**Target formation energy of Si3Ge3N8 (P-6) and the corresponding share of Si replaced by Sn**

We require the share of Si replaced by Sn that brings the formation energy of Si3Ge3N8 (P-6) to −0.131 eV/atom (tolerance 0.040 eV/atom). Runs were made with UPET 0.3.1 at the PET-MAD-S 1.6 level. For this study, calculations are possible at 0, 33.3, 66.7 and 100 % and at no other setting.

The first run, at 0 %, gives −0.744 eV/atom. Starting from an extreme setting produced a value that is too low, so every remaining candidate lies on the opposite side. Running 33.3 % next yields −0.419 eV/atom. The last two runs, joined by a straight line, point to about 63 %. The run at 66.7 %, the nearest available, gives −0.159 eV/atom. That is close enough to the target, and the search stops at this point.